Which of the crystals that contain carbon has the wanted formation energy

The search covers 9 crystals that contain carbon, looking for a formation energy of -1.01 eV/atom give or take 0.04 eV/atom. Each candidate is calculated in turn, with PET-MAD-S 1.6 in UPET. The mean nearest-neighbour distance of every candidate is already known from earlier calculations. The values are these.

\begin{tabular}{lrr}
\hline
candidate & structure & mean nearest-neighbour distance (Å) \\
\hline
V2C & CdI2 type & 2.0131 \\
Hf2WCN2 & P3m1 & 2.2342 \\
Si2GeC3 & P6\_3mc & 1.8974 \\
MoSiC & I4mm & 2.1494 \\
Sc2Hf3PC4 & R3m & 2.3180 \\
Al2CS & R-3m & 2.1999 \\
Ta5AlC6 & Pmmm & 2.1950 \\
TaNbVCN2 & Amm2 & 2.0720 \\
Si5SnC6 & Pm & 1.8987 \\
\hline
\end{tabular}

For crystals that contain carbon, earlier results link a larger mean nearest-neighbour distance with a lower formation energy in most cases. That trend steers the choice of candidate.

First candidate: Al2CS. It gives -0.52 eV/atom.

Since the value is too high, Sc2Hf3PC4 is chosen for its larger mean nearest-neighbour distance of 2.3180 Å. Its result is -1.03 eV/atom.

This is the crystal that was looked for, so the search ends here.